The task is to find the strain along [100] under uniaxial stress at which Mo4Se7S (Pm) has a band gap of 0.748 eV, to within 0.004 eV. The calculations use PBE+D3(BJ) in GPAW. Keep in mind that runs are possible only at -2.4, -1.2, 0, +1.2 and +2.4 %.

The starting run at 0 % comes out at 0.698 eV.

That is too low, and from a single run we cannot tell which way to go. A second run at -1.2 % gives 0.720 eV.

Drawing a straight line through the last two points, we expect the target at about -2.7 %. At -2.4 %, the nearest setting we can use, the result is 0.745 eV.

With this, we are within the tolerance of the target, and no further runs are needed.